The task is to find, among 8 sulfur-doped crystals, one whose change in volume per atom is 4.345 % to within 0.200 %. Each candidate is calculated separately with PBEsol in VASP 6.6.1.

For each candidate the distance to the site's neighbours is already known from earlier calculations:

| candidate | crystal structure | defect | mean distance to neighbours (Å) |
|---|---|---|---|
| GaIn3N4 | P3m1 | S-doped, cell of 32 atoms | 2.383 |
| Al2GaN3 | Cmc2_1 | S-doped, cell of 36 atoms | 2.265 |
| Ga2InAsP2 | P3m1 | S-doped, cell of 24 atoms | 2.502 |
| ScAlN2 | R-3m | S-doped, cell of 28 atoms | 2.357 |
| GaIn2As3 | I-4m2 | S-doped, cell of 30 atoms | 2.574 |
| Zr4O | Pm-3m | S-doped, cell of 35 atoms | 2.441 |
| Ga2AsP | R3m | S-doped, cell of 28 atoms | 2.440 |
| ReB2 | P6_3/mmc | S-doped, cell of 24 atoms | 2.016 |

In sulfur-doped crystals, as earlier results show, the change in volume per atom is mostly smaller where the distance to the site's neighbours is larger. This points to which candidate to take.

We begin with S-doped Ga2InAsP2. Its change in volume per atom comes out as 1.321 %. Too low. A smaller distance to the site's neighbours should help, so the next candidate is S-doped Al2GaN3, with a distance to the site's neighbours of 2.265 Å. It gives 4.482 %. No further crystals need to be checked, since this one is within the tolerance of the target.